**Which biaxial strain in its plane gives MoSe2 (single layer) the work function I wanted**

The question is at which biaxial strain in its plane the work function of MoSe2 (single layer) reaches 5.26 eV, within 0.01 eV. I answered it with PBEsol calculations in VASP. My runs are limited to -1.5, 0, +1.5 and +3 %, with nothing in between.

I started at 0 % and got 5.09 eV. This is below the target, but one run isn't enough to know where to go, so the second run was at +3 %, giving 5.26 eV. That meets the target within the tolerance, after two runs.